For TiIr (CsCl type), the pressure is varied until the density comes to 13.55 g/cm³ within 0.03 g/cm³. Runs use SevenNet 0.13.0 with SevenNet-0. Only the settings 0, 4, 8 and 12 GPa are available for runs.

The search starts at 0 GPa with a result of 13.11 g/cm³.

The value is too low, and pressure raises the density. The next setting is therefore 8 GPa, with a result of 13.55 g/cm³. This meets the target 13.55 g/cm³ within the tolerance. The search ends here, after two runs.